The biaxial strain in the (0001) plane at which Ga4As3P (R3m) attains a given band gap

The biaxial strain in the (0001) plane is sought at which Ga4As3P (R3m) has a band gap of 0.78 eV, within 0.01 eV, using calculations with r2SCAN+D4 in the unnamed code. The calculations start from structures relaxed earlier with PBE. Calculations are available only at -0.5, 0, +0.5 and +1 %.

At 0 %, the first run yields 0.89 eV.

The value is too high, but one run cannot show the direction. A second run at +1 % gives 0.78 eV. This falls within the tolerance, which concludes the search.